Finding the biaxial strain in the (001) plane that gives Fe2Co3Ni2Pt (Pmmm) a chosen density

We want the biaxial strain in the (001) plane at which Fe2Co3Ni2Pt (Pmmm) has a density of 11.15 g/cm³, within 0.01 g/cm³. To find it, runs are made with PBEsol in the unnamed plane-wave code. The choice of settings is limited to -3, -2, -1 and 0 %, and no further values can be calculated.

A first calculation at 0 % yields 11.07 g/cm³. The current value is too low. It is known that stretching a crystal usually lowers its density, so the appropriate next step is -2 %, for which the value is 11.25 g/cm³. From the last two runs, a linear estimate places the target near -0.9 %. The run at -1 %, the nearest available, yields 11.15 g/cm³. The result falls within the tolerance, so no further runs are needed. In all, three runs were made.